Among 13 point defects in crystals that contain silicon, we seek one with a substitution energy of -0.47 eV ± 0.10 eV, computing candidates in turn with PBEsol using Quantum ESPRESSO.

From earlier calculations, the candidates have the following distances to the site's neighbours:

| candidate | crystal structure | defect | mean distance to neighbours (Å) |
|---|---|---|---|
| Ba3SrSi8 | R32 | Ge-doped, cell of 24 atoms | 2.494 |
| TaSiC2 | P6_3mc | P-doped, cell of 32 atoms | 2.258 |
| NbSiC2 | P3m1 | Ta-doped, cell of 36 atoms | 2.068 |
| SiGe4Sn3 | P-43m | Al-doped, cell of 32 atoms | 2.506 |
| TiSi2C3 | P3m1 | Hf-doped, cell of 48 atoms | 2.095 |
| Y2Si2O7 | P2_1/m | Al-doped, cell of 44 atoms | 1.752 |
| TiPd2WSi4 | P4/mmm | Cu-doped, cell of 32 atoms | 2.789 |
| Si2PbC3 | P3m1 | Ga-doped, cell of 36 atoms | 2.068 |
| CaLi2SiO4 | I-42m | Ge-doped, cell of 32 atoms | 1.763 |
| Si2GeN4 | P2_1/m | Se-doped, cell of 28 atoms | 2.407 |
| CaSi | Cmcm | Y-doped, cell of 32 atoms | 3.407 |
| Si3C | P-4m2 | P-doped, cell of 32 atoms | 1.929 |
| Si3GeC4 | P3m1 | B-doped, cell of 32 atoms | 1.954 |

For point defects in crystals that contain silicon, earlier results link a larger distance to the site's neighbours mostly to a lower substitution energy. This guides the selection.

We start with Al-doped Y2Si2O7, whose substitution energy comes out as 3.03 eV.

To lower the result, the next candidate has a larger distance to the site's neighbours: Cu-doped TiPd2WSi4 at 2.789 Å, yielding 0.93 eV.

The result exceeds the target. Next is Y-doped CaSi, with a larger distance to the site's neighbours of 3.407 Å, which yields -0.46 eV.

This crystal fulfils the requirement, and the search is complete after three runs.